Search over pressure for a target lattice parameter a of Pt2Si (I4/mmm)

Runs with r2SCAN in the unnamed code were carried out on Pt2Si (I4/mmm) to find the pressure that gives a lattice parameter a of 3.935 Å, within 0.002 Å. Runs are possible at 0, 2, 4, 6 and 8 GPa and at no other settings.

A first run was made at 0 GPa, giving 3.945 Å. Because pressure usually shortens the lattice parameters, a value that is too high indicates on which side the next setting should lie. The run is therefore made with 4 GPa. It gives 3.927 Å. Drawing a straight line through the last two results gives about 2.2 GPa for the target. At 2 GPa, the nearest setting available, 3.936 Å was found. The value is accepted, since it falls within the tolerance of the target. The search ends after three runs.

The runs reported so far are collected in the following table, in the order in which they were made.

```
pressure (GPa)  a (Å)
0               3.945
4               3.927
2               3.936
```